### Tuning the in-plane stress of HfMoN2 (P-3m1) by biaxial strain in the (11-20) plane

The in-plane stress of HfMoN2 (P-3m1) should reach 10.0 GPa within 1.0 GPa. The biaxial strain in the (11-20) plane is varied to find the point. Method: PBE, program: VASP. The choice is limited to -1.6, -0.8, +0.8 and +1.6 %. Runs at other settings are not possible.

At +0.8 %, the first calculation gives 5.0 GPa. The value so far is too low. It is known that more stretching needs more tensile stress. So the next setting is +1.6 %. It gives 9.8 GPa. This is within the tolerance. The search ends here.